The question considered here is which biaxial strain in the (0001) plane brings the static permittivity of YAuO2 (P6_3/mmc) to 12.86, to within 0.10. It is answered by calculations in Quantum ESPRESSO 7.5 with PBE. Runs were possible at -1.5, 0, +1.5 and +3 % only, and the discussion below is confined to these settings.

At 0 %, the initial calculation yields a value of 12.21. Because the value is too low and one run does not show which way to move, a second setting, +3 %, is tried. The result there is 13.73. Linear estimation from the two latest runs suggests a setting of about +1.3 %. The nearest available choice, +1.5 %, is calculated next and yields 12.84. The deviation from the target is within the tolerance. The search is accordingly complete after three runs.